At which pressure does the volume per atom of AlCo (CsCl type) reach 10.84 Å³, within 0.06 Å³? We answered this with calculations using PBEsol in GPAW. The available runs are restricted to 0, 3, 6 and 12 GPa, and intermediate settings were not computed.

A first calculation at 0 GPa yields 11.33 Å³. The value so far is too high, and since pressure lowers the volume per atom, the next run moved to 3 GPa, which gave 11.16 Å³. A linear estimate from the last two runs points to about 8.6 GPa. We used 6 GPa, as near to this as possible, and found 11.01 Å³. By a linear estimate from the last two results the target lies near 9.4 GPa, so the next run was at 12 GPa, the closest available, giving 10.73 Å³. The neighbouring settings 6 GPa and 12 GPa bracket the target of 10.84 Å³, but both results fall outside the tolerance, and the search stops without a match. The nearest result is 10.73 Å³ at 12 GPa. Joining the two results by a straight line gives about 9.6 GPa for the target.